GaInO3 (R3c): which strain along [11-20] under uniaxial stress gave the band gap we were after

What we set out to find was the strain along [11-20] under uniaxial stress that brought the band gap of GaInO3 (R3c) to 1.75 eV within 0.01 eV, using PBE calculations in VASP. The structures we used had already been relaxed with PBEsol, a different method from the one used here. Only the settings -0.8, 0, +0.8 and +1.6 % are admissible for the calculations.

At +1.6 %, the starting point, the calculation gave 1.71 eV.

That first run, at the outermost setting, gave a value that was too low. Nothing lay past it, so we went the other way to +0.8 %, and the result was 1.75 eV.

That met the target. At +0.8 % we had 1.75 eV, close enough to 1.75 eV, after two runs.